Question: at which share of P replaced by As does the volume per atom of P (Cmce) reach 21.22 Å³, within 0.20 Å³? Answered by calculations with PBE+D3(BJ) in VASP 6.6.1. Runs can be made only at 0, 25, 50, 75 and 100 %.

Run 1 (75 %): 20.73 Å³. The result falls short of the target. To find the direction, a second run is made at 25 %, giving 18.71 Å³.

Away from the target, so the direction is reversed. Run at 100 %: 21.73 Å³. The available settings do not reach 21.22 Å³ within the tolerance. The bracketing neighbours are 75 % and 100 %, and the closer of the two is 75 %, with 20.73 Å³. Joining the two results by a straight line, the target corresponds to about 87 %.